Goal: find the biaxial strain in the (0001) plane at which the density of Ru9Mo (P-6m2) reaches 12.529 g/cm³, within 0.010 g/cm³. Calculations with PBEsol in the unnamed plane-wave code. The grid of settings is fixed at -1.5, -1, -0.5 and 0 %, so every run has to use one of these.

The first calculation, at 0 %, returns 12.352 g/cm³. Current result: too low. Because stretching a crystal usually lowers its density, -0.5 % is the setting to try next. The run gives 12.441 g/cm³. Straight-line estimate: -0.99 %. Next run at -1 %, the nearest available, returns 12.531 g/cm³. This is within tolerance of the target, so the search ends.